Which of the crystals that contain barium has the wanted formation energy

Which crystal, of 11 crystals that contain barium, reaches a formation energy of -3.314 eV/atom, within 0.100 eV/atom? Candidates are calculated singly with SevenNet-l3i5 in SevenNet. Known mean atomic mass of the candidates:

```
candidate,mean atomic mass (u)
Ba3ZrNb2O9 (P4/mmm),56
Ba2TaAlO6 (Fm-3m),58
BaCoCuAs2 (I-4m2),82
BaNi2As2 (I4/mmm),81
BaZrHfPbO6 (Pmm2),71
BaZr2SnO6 (Pmm2),53
BaSrHf2O6 (I-42m),68
BaTiTe3 (P3m1),114
Ba2SrTi3O9 (P-3m1),43
Ba2ZrPbO6 (P4/mmm),67
Ba2AsPBr2 (P1),90
```

Earlier results for crystals that contain barium show that those with a higher mean atomic mass mostly have a higher formation energy. This guides the choice of candidate.

First: BaZrHfPbO6. Result: -2.893 eV/atom.

Since the value is too high, BaSrHf2O6 is tried next for its lower mean atomic mass of 68 u. It gives -3.377 eV/atom.

That matches -3.314 eV/atom within the tolerance. The search stops after two runs.